Searching crystals that contain tantalum for a target density of states near the Fermi level

Goal of this workflow: among 15 crystals that contain tantalum, find one whose density of states near the Fermi level is within 0.03 states/eV per atom of 0.71 states/eV per atom. The candidates are calculated one at a time in VASP at the TM level.

From earlier calculations, the volume per atom of every candidate is already known:

<table>
<tr><th>candidate</th><th>volume per atom (Å³)</th></tr>
<tr><td>TaIr3 (Cu3Au type)</td><td>14.71</td></tr>
<tr><td>Ta3WSi2 (Fmm2)</td><td>15.50</td></tr>
<tr><td>Ta4Al3 (P6/mmm)</td><td>16.41</td></tr>
<tr><td>Ta2WMoP4 (Pmm2)</td><td>14.88</td></tr>
<tr><td>ZrTaN2 (Pmma)</td><td>11.23</td></tr>
<tr><td>TaRu3 (Cu3Au type)</td><td>14.51</td></tr>
<tr><td>ZrTaSi (P4/nmm)</td><td>17.92</td></tr>
<tr><td>TaV2N3 (R32)</td><td>9.37</td></tr>
<tr><td>Ta6Si2Ge (P-62m)</td><td>16.32</td></tr>
<tr><td>TaRh3 (Cu3Au type)</td><td>14.43</td></tr>
<tr><td>TiTaSi4 (Amm2)</td><td>14.18</td></tr>
<tr><td>TaPd2 (I4/mmm)</td><td>15.65</td></tr>
<tr><td>TaRuPb2O6 (P4/mmm)</td><td>13.00</td></tr>
<tr><td>LuTaN2 (P6_3/mmc)</td><td>11.54</td></tr>
<tr><td>TaPt (Pmma)</td><td>16.03</td></tr>
</table>

Previous results for crystals that contain tantalum show density of states near the Fermi level mostly increasing with volume per atom, so the candidates are chosen with that in mind. To begin, we calculate Ta6Si2Ge and obtain 0.87 states/eV per atom. We need to come down, so we try Ta3WSi2, whose volume per atom of 15.50 Å³ is smaller. The calculation gives 0.71 states/eV per atom. That matches 0.71 states/eV per atom within the tolerance, so this crystal is the one, found after two runs.